### Identifying a crystal with a set band gap among crystals of three elements

We seek, among 10 crystals of three elements, a crystal whose band gap equals 1.015 eV to within 0.200 eV. Each candidate is computed in turn with HSE06@PBE in GPAW. Before the present calculations, each structure was relaxed with PBE. Each candidate's mean atomic mass, available beforehand, is tabulated below.

| candidate | mean atomic mass (u) |
|---|---|
| Zr2TeO3 (Pmm2) | 60 |
| Ba3CaCl8 (Pm-3m) | 61 |
| Li3PO4 (Pmn2_1) | 14 |
| CdAs2O6 (P-31m) | 40 |
| Mg3Zn2O5 (Immm) | 28 |
| Pb4SeS3 (Pm-3m) | 125 |
| YAl3O6 (R3) | 27 |
| Cd8SeS7 (P3m1) | 75 |
| Na2PbO2 (C2/c) | 57 |
| CdPbS2 (P3m1) | 96 |

For crystals of three elements, earlier results show that a higher mean atomic mass mostly goes with a smaller band gap. This trend guides the choice of the next candidate. For YAl3O6, the first candidate, the calculated band gap is 6.711 eV. Next is CdPbS2, whose mean atomic mass of 96 u is higher. Its result is 1.870 eV. A higher mean atomic mass is needed, and Pb4SeS3 (125 u) is calculated next, returning 0.826 eV. With this, the crystal sought is found after three runs.